At which pressure does GaAl3N4 (Pm-3m) reach a minimum direct gap of 2.080 eV, within 0.020 eV? We answer this with PBEsol calculations in VASP. The available settings are 0, 4, 8 and 16 GPa, and runs are limited to these.

We start at 0 GPa and obtain 1.961 eV. Because the first run already sat at one end of the range and came out too low, the search can only move to one side. With 8 GPa, the result is 2.211 eV.

From a straight line through the two latest results, the target should lie near 3.8 GPa. The closest setting, 4 GPa, gives 2.089 eV. The target of 2.080 eV is thus met within the tolerance after three runs.

All runs, in the sequence in which they were carried out, are collected here.

| pressure (GPa) | minimum direct gap (eV) |
|---|---|
| 0 | 1.961 |
| 8 | 2.211 |
| 4 | 2.089 |